### Looking through crystals that contain indium for a given maximum zone-centre phonon frequency without LO shift

The aim is to find, among 12 crystals that contain indium, a crystal whose maximum zone-centre phonon frequency without LO shift is 390.62 cm⁻¹ within 20.00 cm⁻¹. We calculate one candidate after another, using MACE-MPA-0 in MACE 0.3.16. The following table summarises what earlier calculations tell us about the bulk modulus of each candidate.

| candidate | structure | bulk modulus (GPa) |
|---|---|---|
| AlGa2InBi3As | Cm | 40.59 |
| Sc2GaInS6 | P-6m2 | 77.41 |
| Sc8GaInN10 | P-1 | 189.33 |
| In5P3N2 | R3m | 77.36 |
| AlGa2In2P5 | R3m | 76.28 |
| AlIn2Sb2P | P3m1 | 48.54 |
| Ga3In2As5 | Imm2 | 55.87 |
| Al3GaInN5 | R3m | 173.81 |
| Mg2GaIn2Hg | Pm | 37.92 |
| In2Ni3Sb2 | Cm | 87.56 |
| ScGa3In2N6 | P31m | 112.69 |
| InFeNiO4 | R3m | 139.37 |

For crystals that contain indium, earlier results suggest that the maximum zone-centre phonon frequency without LO shift is mostly higher where the bulk modulus is higher. We let this guide the search.

1. For the first candidate, InFeNiO4, the calculation gives 524.38 cm⁻¹.
2. The result is above the target, so we pick a crystal with a lower bulk modulus. ScGa3In2N6, at 112.69 GPa, gives 641.48 cm⁻¹.
3. The rule of thumb fails for ScGa3In2N6, whose result lies further from the target. So the bulk modulus is not all that counts. We continue. To bring the result down, we choose AlIn2Sb2P, whose bulk modulus is lower at 48.54 GPa. The calculation gives 384.16 cm⁻¹.

So this is the crystal in question, and no further candidates need to be checked.